The question addressed here is which of 11 crystals of two elements has a density of 8.46 g/cm³, within 0.40 g/cm³. The density is calculated with RPBE in VASP 6.6.1, one candidate at a time. The mean atomic mass of each candidate is already known and is listed below.

| candidate | mean atomic mass (u) |
|---|---|
| CoCu3 (Cu3Au type) | 62 |
| HfN (NiAs type) | 96 |
| GePb (zinc blende) | 140 |
| RuSi (CsCl type) | 65 |
| MgO2 (rutile) | 19 |
| Pt2Si (I4/mmm) | 139 |
| HfSi (Cmmm) | 103 |
| CoB (CsCl type) | 35 |
| AlP (zinc blende) | 29 |
| NbN (wurtzite) | 53 |
| Hf2Cd (I4/mmm) | 156 |

For crystals of two elements, earlier results indicate that the density is mostly higher where the mean atomic mass is higher. The choice of the next candidate follows this.

For CoB, the first candidate, the calculated density is 7.47 g/cm³. With the value too low, NbN is chosen next for its higher mean atomic mass of 53 u. Its result is 6.62 g/cm³. The result for NbN moved away from the target, contrary to the rule of thumb, so the mean atomic mass is evidently not the only factor. The search continues. Since the value is too low, a candidate with a higher mean atomic mass follows, namely CoCu3 with 62 u. The calculation gives 8.49 g/cm³. The result matches the target of 8.46 g/cm³, so this is the crystal that was looked for.